At which biaxial strain in the (111) plane does TiCoSb (half-Heusler) reach a volume per atom of 17.106 Å³, within 0.030 Å³? Runs with LAK in VASP 6.6.1 answer this. Only -3, -2, -1 and 0 % are open for calculation.

At 0 % the result is 17.329 Å³. As stretching a crystal usually gives it more volume, a value that is too high calls for a step toward −2 %. That run gives 16.911 Å³.

The last two runs put the target at about −1.1 % on a straight line. The closest setting, −1 %, gives 17.114 Å³. The target is met within tolerance after three runs. No further runs.